# Solution: picking one of the crystals with the rock-salt structure with a set volume per atom

Problem: which of 12 crystals with the rock-salt structure has a volume per atom of 10.6 Å³, within 1.0 Å³? The volume per atom is calculated with SCAN in GPAW 26.7.0, one candidate at a time.

Known in advance is the mean atomic mass of every candidate:

\begin{tabular}{lr}
\hline
candidate & mean atomic mass (u) \\
\hline
ZnS & 48.72 \\
ScN & 29.48 \\
ZrC & 51.62 \\
GeS & 52.34 \\
SrO & 51.81 \\
BaSe & 108.15 \\
BeSe & 43.99 \\
RbI & 106.18 \\
VCl & 43.20 \\
SnP & 74.84 \\
TlF & 111.69 \\
GaAs & 72.32 \\
\hline
\end{tabular}

For crystals with the rock-salt structure, earlier results suggest that a higher mean atomic mass mostly comes with a larger volume per atom. The candidates are picked with this in mind.

The first candidate is ZrC, with a volume per atom of 13.0 Å³. That is too high, so a crystal with a lower mean atomic mass comes next: BeSe, with a mean atomic mass of 43.99 u. It gives 14.8 Å³. Against the rule of thumb, BeSe moved the value away from the target. The mean atomic mass alone does not decide, and the search goes on. To bring the value down, ScN is taken next, since its mean atomic mass is lower (29.48 u). The result is 11.3 Å³. Match found. The search is complete after three runs.